**Biaxial strain in the (001) plane as a control parameter for the in-plane stress of RbBr (rock salt)**

This section describes a search for the biaxial strain in the (001) plane that brings the in-plane stress of RbBr (rock salt) to −0.3 GPa, with a tolerance of 0.1 GPa. All runs use vdW-DF-cx in SIESTA 5.4.2. Runs are restricted to the settings -1.6, -0.8, +0.8 and +1.6 %.

The first run is made at −1.6 % and gives −0.7 GPa.

Because more stretching needs more tensile stress and the current value is too low, +0.8 % is chosen for the next run. It yields 0.3 GPa.

The last two runs are joined by a straight line, which meets the target at roughly −0.64 %. A run at −0.8 %, the nearest available setting, yields −0.3 GPa.

The target is met at −0.8 %, where the value is −0.3 GPa. The search required three runs.